Our search covers 8 crystals of space group R3. The target is a band gap of 3.465 eV with a tolerance of 0.100 eV. Each step is one calculation with PBE+U in VASP. The mean atomic mass of every candidate is known beforehand and is shown below.

```
candidate	mean atomic mass (u)
CoSbO3	45.7
Zn2SiSnO6	37.4
Mg2TiSiO6	22.1
Mg2SiGeO6	24.5
Mg2SiSnO6	29.1
NiSbO3	45.7
HfZn2SiO6	43.3
Mg2ZrSiO6	26.4
```

For crystals of space group R3, earlier results suggest a pattern. Where the mean atomic mass is higher, the band gap is mostly smaller. We let this guide the search.

The search opens with Mg2TiSiO6, whose band gap turns out to be 3.584 eV. The value is above the target. We therefore choose Mg2SiGeO6, which has a higher mean atomic mass of 24.5 u, and obtain 4.298 eV. This is a setback. Mg2SiGeO6 lands further from the target, contrary to the rule of thumb, which shows that the mean atomic mass is not the only factor. We keep searching. We are above the target, so the next crystal should have a higher mean atomic mass. Mg2SiSnO6 fits, with 29.1 u, and gives 3.397 eV. This crystal meets the target of 3.465 eV. The search took three runs.